At which biaxial strain in the (001) plane does the density of Si2Ge4SnPb (I-4) come to 5.26 g/cm³, within 0.01 g/cm³? This is answered with calculations using GFN1-xTB in tblite 0.8.0. The choice is limited to -2, -1, 0, +1 and +2 %, because runs were possible only at these settings.

A first run at -2 % results in 5.46 g/cm³.

Up to this point the value was too high. It is known that stretching a crystal usually lowers its density, so the search moved to -1 % and obtained 5.40 g/cm³.

A linear estimate based on the last two runs points to about +1.3 %. We therefore run at +1 %, the closest available setting, and obtain 5.31 g/cm³.

A straight line through the last two runs reaches the target at about +2.1 %. The nearest available setting is +2 %, which gives 5.26 g/cm³.

The result lies close enough to 5.26 g/cm³ to count as a match, and the search stopped here.